9 crystals that contain phosphorus are candidates. Target mean nearest-neighbour distance: 2.4893 Å, within 0.0100 Å. Each is calculated in turn with MACE-MPA-0+D3(BJ) in MACE.

Each candidate with its known mean atomic mass:

```
candidate      structure  mean atomic mass (u)
In4Sb2AsP           P3m1                 101.1
Al2GaAsP2           Imm2                  43.4
AlInP2              P3m1                  50.9
CuSbPBr             P3m1                  74.0
In5Sb2AsP2           R3m                  95.4
Zn3In3As2PTe3         Cm                  92.0
NbP               I4_1md                  61.9
Zn3P2           P4_2/nmc                  51.6
Ga2InP3             P3m1                  57.9
```

The choice is guided by earlier results for crystals that contain phosphorus: where the mean atomic mass is higher, the mean nearest-neighbour distance is mostly larger.

Ga2InP3 first: 2.4093 Å. That is too low, so the next candidate has a higher mean atomic mass: CuSbPBr, with 74.0 u. It gives 2.5648 Å. By a straight line through the last two points, the target lies near 66.2 u in mean atomic mass. NbP (61.9 u) is nearest and gives 2.4937 Å. This crystal meets the target of 2.4893 Å within tolerance. Search ends.